**Screening crystals that contain silver by density**

To find a crystal with a density of 7.5 g/cm³, within 0.4 g/cm³, among 13 crystals that contain silver, we calculate the density of the candidates one by one, with EAM in LAMMPS.

We already know the mean atomic mass of all candidates, as follows.

```
candidate,mean atomic mass (u)
MgAg6 (I4/mmm),95.93
AgAu3 (Cu3Au type),174.69
Co5CuAg2 (P3m1),71.74
Ni2AgAu (P2/m),105.56
Ag3Pt (P6_3/mmc),129.67
AgMo3 (P2/m),98.93
NiAgPt2 (R-3m),139.18
NiAg3 (P-6m2),95.58
Co2Cu4Ag (C2/m),68.56
Ta2Ag3W3 (R-3m),154.63
AlAg (Pbcm),67.43
AlCu2Ag (P2/m),65.49
CoCu2Ag2 (R3m),80.35
```

We are guided by earlier results for crystals that contain silver, in which those with a higher mean atomic mass mostly show a higher density. Our first choice is Ta2Ag3W3. The result is 15.1 g/cm³. That is too high, so we turn to a crystal with a lower mean atomic mass: CoCu2Ag2, whose mean atomic mass is 80.35 u. It gives 9.4 g/cm³. The result exceeds the target. Next comes AlCu2Ag, with a lower mean atomic mass of 65.49 u, and it gives 7.4 g/cm³. The search is complete after three runs, since this crystal meets the requirement.